For 13 carbon-doped crystals that contain germanium, the question is which one has a gap between filled and empty levels of 0.14 eV within 0.01 eV. Runs use PBEsol with GPAW, one crystal at a time.

Earlier calculations provide the change in volume per atom for all candidates, as shown here.

```
candidate	crystal structure	defect	change in volume (%)
Ge3N4	P6_3/m	C-doped, cell of 28 atoms	1.2
Si3Ge4Sn	Cm	C-doped, cell of 32 atoms	-4.2
SiGe7	Amm2	C-doped, cell of 32 atoms	-3.9
Si5Ge3	Pm	C-doped, cell of 32 atoms	-4.2
Si4Ge5Sn	Cm	C-doped, cell of 30 atoms	-4.4
GeSnTe2	R3m	C-doped, cell of 32 atoms	-1.6
Si5Ge2	Imm2	C-doped, cell of 28 atoms	-5.0
Si3Ge	R3m	C-doped, +1.5% biaxial strain in the (0001) plane, cell of 28 atoms	-2.4
Si5Ge6Sn	P3m1	C-doped, cell of 48 atoms	-2.6
GeTe	Cm	C-doped, −1.5% biaxial strain in the (11-20) plane, cell of 32 atoms	-1.0
Si2GeN4	Imma	C-doped, cell of 28 atoms	1.1
SiGe	zinc blende	C-doped, cell of 32 atoms	-3.3
Si3Ge3N8	Pm	C-doped, cell of 28 atoms	1.1
```

In earlier results for carbon-doped crystals that contain germanium, those whose change in volume per atom is larger mostly have a larger gap between filled and empty levels. The selection follows this rule, restricted to carbon-doped crystals that contain germanium.

1. The first candidate is C-doped Ge3N4, with a gap between filled and empty levels of 0.31 eV.
2. Too high: the search moves to a smaller change in volume per atom, choosing C-doped GeTe (−1.0 %). The result is 0.25 eV.
3. Drawing a straight line through the last two results gives a change in volume per atom near −5.0 %. C-doped Si5Ge2, with −5.0 %, is the closest left and gives 0.00 eV.
4. By linear estimate from the last two results, the target lies near a change in volume per atom of −2.8 %. The closest remaining candidate, C-doped Si5Ge6Sn at −2.6 %, gives 0.00 eV.
5. This is too low, so a crystal with a larger change in volume per atom is next: C-doped GeSnTe2, with −1.6 %. It gives 0.14 eV.

The value lies within the tolerance, so this crystal is the answer to the search.